Identification among crystals that contain lead of a crystal with a given mean nearest-neighbour distance

This entry records the search for a crystal, among 13 crystals that contain lead, with a mean nearest-neighbour distance of 2.82 Å, within 0.05 Å. The mean nearest-neighbour distance is calculated with LDA in GPAW 26.7.0, one candidate at a time. The values of the mean atomic mass, known beforehand for all candidates, are given in the table below.

| candidate | mean atomic mass (u) |
|---|---|
| TiMnPb2O6 (P4/mmm) | 61 |
| ScNbPb2O6 (Amm2) | 65 |
| SnPb (P4/mmm) | 163 |
| ZrSnPb2O6 (Fm-3m) | 72 |
| Cs4GeSnPb2I12 (Pm) | 133 |
| SiPb2C (P-4m2) | 114 |
| CdSnPbCl6 (P312) | 72 |
| Sn2Pb2SeS3 (Fmm2) | 103 |
| Si6SnPb (R3m) | 62 |
| Y6InPbC2 (P4/mmm) | 88 |
| Pd2GePb (Pmn2_1) | 123 |
| PbSnS2 (Pmm2) | 98 |
| SnPb2S3 (P-3m1) | 105 |

For crystals that contain lead, previous results show a tendency for the mean nearest-neighbour distance to be larger where the mean atomic mass is higher. This is used to guide the search. CdSnPbCl6 is taken as the starting candidate, and its mean nearest-neighbour distance is found to be 2.64 Å. Too low. The search turns to Y6InPbC2, whose mean atomic mass of 88 u is higher, and finds 2.60 Å. With Y6InPbC2, the value departs from the target rather than approaching it, so the mean atomic mass cannot be the sole guide. The search is continued. With the value too low, SnPb2S3 is chosen next for its higher mean atomic mass of 105 u. The calculation returns 2.88 Å. A linear estimate from the two most recent results places the target near a mean atomic mass of 101 u. The closest remaining candidate is Sn2Pb2SeS3 (103 u), which yields 2.83 Å. The result is within the tolerance, and the search ends with this crystal.